## Finding the thickness of a film with (010) faces that gives Al2GaN3 (Imm2) the wanted electron affinity

At which thickness of a film with (010) faces does the electron affinity of Al2GaN3 (Imm2) reach 3.498 eV, within 0.030 eV? To answer this, we ran PBEsol calculations in Quantum ESPRESSO. We only have calculations at 4.7, 9.4, 14.1 and 18.7 Å, so those are the settings to choose from.

At 18.7 Å, the first result is 3.312 eV. At the end of the range, the first run gave a value that is too low. That leaves settings on one side only. Next is 9.4 Å, which gives 3.478 eV. This lands within the tolerance around the target of 3.498 eV, so no further runs are needed.